The search covers 8 crystals of three elements, with a maximum zone-centre phonon frequency without LO shift of 674.4 cm⁻¹, within 10.0 cm⁻¹, as the aim. One candidate at a time is calculated with PW91 in Quantum ESPRESSO.

Earlier calculations supply the volume per atom of the candidates, which the table below collects.

| candidate | structure | volume per atom (Å³) |
|---|---|---|
| SrSnO3 | cubic perovskite | 13.83 |
| GeSnO3 | cubic perovskite | 13.28 |
| AgAu2N | P4/mmm | 20.13 |
| BaSnO3 | cubic perovskite | 14.57 |
| CaSnO3 | cubic perovskite | 13.38 |
| ScAlN2 | R-3m | 9.97 |
| YPtBi | half-Heusler | 25.62 |
| ZrHfN2 | P4/mmm | 11.92 |

Among crystals of three elements, a larger volume per atom has mostly come with a lower maximum zone-centre phonon frequency without LO shift in earlier results, which guides the selection.

The first candidate is ZrHfN2, with a maximum zone-centre phonon frequency without LO shift of 498.8 cm⁻¹. The result is too low, which points to a smaller volume per atom. The next candidate is therefore ScAlN2, with a volume per atom of 9.97 Å³, and it gives 671.0 cm⁻¹. This crystal matches the target, and the search ends here.